# Tuning the volume per atom of LaAlO3 (R-3c) by biaxial strain in the (0001) plane

We want to find the biaxial strain in the (0001) plane at which the volume per atom of LaAlO3 (R-3c) reaches 11.137 Å³, within 0.020 Å³. To answer this, we run calculations with PET-OMat-S in UPET. For this question, the available settings are -0.8, 0, +0.8 and +1.6 %, and we cannot compute any values in between.

The search starts at −0.8 %, where the result is 11.005 Å³. So far the result is too low. We know that stretching a crystal usually gives it more volume. This points to +0.8 %, which yields 11.277 Å³.

From a linear estimate based on the last two runs, we expect the target near −0.02 %. We run at 0 %, the closest available setting, and obtain 11.140 Å³. The search stops here, with three runs in total, because this value matches 11.137 Å³ closely enough.

Here are all the runs described above, listed from first to last:

```
strain (%)	volume per atom (Å³)
-0.8	11.005
0.8	11.277
0	11.140
```